The biaxial strain in the (111) plane at which the band gap of SrH2 (fluorite) reaches 2.544 eV, within 0.008 eV, is determined from G0W0@LDA calculations performed with ABINIT. Prior to these calculations, all structures were relaxed with PBEsol. The accessible settings were limited to -2.4, -1.2, 0, +1.2 and +2.4 %, and no intermediate values were considered.

The first run, at 0 %, gives 2.567 eV. A value above the target is obtained, so a second point is required to establish the trend. At −2.4 %, 2.465 eV results.

The target is bracketed by the runs at −2.4 % and 0 %. An intermediate setting, −1.2 %, gives 2.525 eV. No setting meets the tolerance. The neighbouring settings −1.2 % and 0 % give results either side of the target of 2.544 eV, but neither lies close enough. The nearer is −1.2 %, with 2.525 eV, and a straight line between the two results reaches 2.544 eV at about −0.7 %.